**Screening crystals that contain caesium for a target effective hole mass**

Which of 8 crystals that contain caesium has an effective hole mass of 3.01 mₑ, within 0.09 mₑ? The effective hole mass is calculated for one candidate at a time with PBE+D3(BJ) in CP2K. Geometries come from an earlier relaxation with PBEsol. Listed below is the minimum direct gap for each candidate, as found in earlier calculations.

```
candidate            minimum direct gap (eV)
CsKH2F4 (I422)                          6.60
CsGaTe2 (C2/c)                          1.44
CsCNO (Pnma)                            4.57
Cs2Ge2I3Br3 (Cm)                        0.51
Cs4MgAs2Cl12 (R-3m)                     3.15
Cs2SiSe3 (C2/m)                         2.20
Cs2Ag2SiGeO6 (C2)                       1.71
CsTeCN (Pnma)                           3.07
```

Guiding the choice is a trend seen in earlier results for crystals that contain caesium: a larger minimum direct gap mostly goes with a larger effective hole mass. Starting with CsTeCN, the calculation gives 1.60 mₑ. The next candidate, CsKH2F4, has a larger minimum direct gap (6.60 eV), as the last result was too low. It gives 2.96 mₑ. That is close enough to 3.01 mₑ, so the search stops after two runs.